Problem: for GeSe2 (I-42d), which biaxial strain in the (110) plane brings the mean nearest-neighbour distance to 2.3821 Å within 0.0007 Å? Each trial is a PBEsol calculation in VASP. Only the settings -3, -1.5, 0, +1.5 and +3 % can be used for runs.

We begin at 0 % and obtain 2.3767 Å. So far the result is too low, and stretching a crystal usually moves its atoms apart. This points to +1.5 %, which gives 2.3790 Å.

Drawing a straight line through the last two points puts the target near +3.5 %. We run the nearest setting, +3 %, and get 2.3819 Å. This matches 2.3821 Å within the tolerance, which ends the search.